**Finding the share of Ge replaced by N at which Ge (diamond) reaches a target lattice parameter a**

At what share of Ge replaced by N does Ge (diamond) reach a lattice parameter a of 5.71 Å, within 0.01 Å? Calculations with AM05 in VASP can answer that, as follows. The set of settings is fixed at 0, 1.85, 3.12 and 6.25 %, and runs outside that set are not possible.

Starting at 3.12 %, the calculation gives 5.65 Å. The value is below the target. With only one point the direction is unknown, so I tried 0 % next, which gives 5.71 Å. That is within the tolerance, so 0 % is the answer, with a value of 5.71 Å. The search took two runs.